Goal: among 16 crystals with the zinc-blende structure, find one with a density of states near the Fermi level of 0.81 states/eV per atom within 0.04 states/eV per atom. Each candidate is calculated in turn with PBE using Quantum ESPRESSO. The table below lists the mean atomic mass of each candidate, which is already known.

<table>
<tr><th>candidate</th><th>mean atomic mass (u)</th></tr>
<tr><td>PdGe</td><td>89.5</td></tr>
<tr><td>TlBi</td><td>206.7</td></tr>
<tr><td>LuS</td><td>103.5</td></tr>
<tr><td>AgSe</td><td>93.4</td></tr>
<tr><td>TiS</td><td>40.0</td></tr>
<tr><td>GePb</td><td>139.9</td></tr>
<tr><td>CrSe</td><td>65.5</td></tr>
<tr><td>PtSi</td><td>111.6</td></tr>
<tr><td>CuO</td><td>39.8</td></tr>
<tr><td>NiGe</td><td>65.7</td></tr>
<tr><td>PtGe</td><td>133.9</td></tr>
<tr><td>TaN</td><td>97.5</td></tr>
<tr><td>CoGe</td><td>65.8</td></tr>
<tr><td>SiPb</td><td>117.6</td></tr>
<tr><td>InSi</td><td>71.5</td></tr>
<tr><td>TcN</td><td>55.5</td></tr>
</table>

For crystals with the zinc-blende structure, a higher mean atomic mass has mostly gone with a lower density of states near the Fermi level in earlier results. The choice is guided by that.

Starting with AgSe gives 0.94 states/eV per atom. Above target, so the search moves to a higher mean atomic mass: PtSi at 111.6 u gives 0.41 states/eV per atom. Drawing a straight line through the last two points suggests a mean atomic mass of roughly 97.9 u, so TaN (97.5 u) is next. It gives 0.64 states/eV per atom. Between 93.4 u and 97.5 u is where the mean atomic mass of the wanted crystal should lie, judging by the results so far and the rule used for the search. No untried candidate lies in that range, so the search ends without a result. The closest value, 0.94 states/eV per atom, belongs to AgSe.